Among 11 crystals of space group Pmm2, we looked for a formation energy of −0.38 eV/atom, within 0.05 eV/atom. The formation energy was computed with PBEsol in Quantum ESPRESSO for one candidate at a time. Earlier calculations give the mean nearest-neighbour distance of every candidate. These values are listed below.

```
candidate     mean nearest-neighbour distance (Å)
ZnCd2Pd                                     2.769
NaZn2TlF6                                   2.145
Zn4TeSeS2                                   2.401
In4SbAs2P                                   2.637
ScInN2                                      2.247
ZrTiNb2Si4                                  2.595
TaNbP2                                      2.519
Cs3Rb3Au2Ge8                                2.914
Al4Sb3P                                     2.522
Ta2NbN3                                     2.071
Mg2CdAsP                                    2.640
```

We guided the choice by a trend seen in earlier results for crystals of space group Pmm2. Those with a larger mean nearest-neighbour distance mostly show a higher formation energy. The first calculation, for Ta2NbN3, gives −1.37 eV/atom. The value is too low. The next candidate, TaNbP2, has a larger mean nearest-neighbour distance of 2.519 Å and gives −1.07 eV/atom. The result falls short of the target. ZnCd2Pd, with its larger mean nearest-neighbour distance of 2.769 Å, gives −0.22 eV/atom. A straight line through the last two results points to a mean nearest-neighbour distance near 2.722 Å. The nearest candidate left is Mg2CdAsP (2.640 Å), and it gives −0.37 eV/atom. The result lies within the tolerance. This crystal is the one sought for a target of −0.38 eV/atom, found after four runs.